The question considered here is which share of Se replaced by Te brings the lattice parameter a of Ga2SeS (single layer) to 3.6871 Å, to within 0.0080 Å. It is answered by calculations in GPAW with r2SCAN. Runs were possible at 0, 33.3, 66.7 and 100 % only, and the discussion below is confined to these settings.

A first run is made at 100 %, yielding 3.8527 Å. An extreme setting was chosen for the first run, and the result exceeds the target. Consequently the search is confined to one side of the range. The next run, at 33.3 %, returns 3.7382 Å.

Linear estimation from the two latest runs suggests a setting of about 4 %. The nearest available choice, 0 %, is calculated next and yields 3.6866 Å. As this value is within the tolerance of the target, the search is concluded, having required three runs in total.